Goal: an electron affinity of 3.66 eV, within 0.10 eV, among 11 films that contain tin. Candidates are calculated singly with PBEsol in the unnamed code. Previous calculations supply the band gap for all candidates. They are collected in the following table.

\begin{tabular}{lrrr}
\hline
candidate & crystal structure & film & band gap (eV) \\
\hline
SrSnS2(010) & P2\_1/c & 11.7 Å & 1.38 \\
PbSnS2(10-10) & R-3m & 8.3 Å & 0.40 \\
Ge2SnC3(010) & Imm2 & 15.0 Å, H-capped & 1.51 \\
BeSnAs2(110) & I-42d & 7.9 Å & 0.41 \\
Ge3Sn3Te3SeS2(010) & Cm & 6.2 Å & 0.45 \\
Zn2Sn2SO5(001) & – & 12 Å, S at the surface & 0.26 \\
MgSn2Pb2Se5(010) & Imm2 & 12.0 Å & 0.49 \\
SiSn(010) & Cm & 8.4 Å, H-capped & 0.92 \\
GeSn2C(100) & Pmn2\_1 & 3.9 Å & 0.77 \\
Si3SnF(100) & – & 13 Å, H-capped, F at the surface & 0.63 \\
SiGeSn2(11-20) & R3m & 4.2 Å, H-capped & 1.63 \\
\hline
\end{tabular}

Earlier results hold a useful trend for films that contain tin. Their electron affinities mostly fall as their band gaps rise, so a larger band gap points to a smaller electron affinity, and this guides the choice. First comes SrSnS2(010), whose electron affinity is 2.44 eV. The value falls short of the target. A crystal with a smaller band gap is next, GeSn2C(100) with 0.77 eV, and it gives 3.89 eV. A straight line through the last two points reaches the target at a band gap near 0.87 eV. Closest among the rest is SiSn(010), with 0.92 eV, giving 3.63 eV. The match is within the tolerance, so the search over crystals is complete.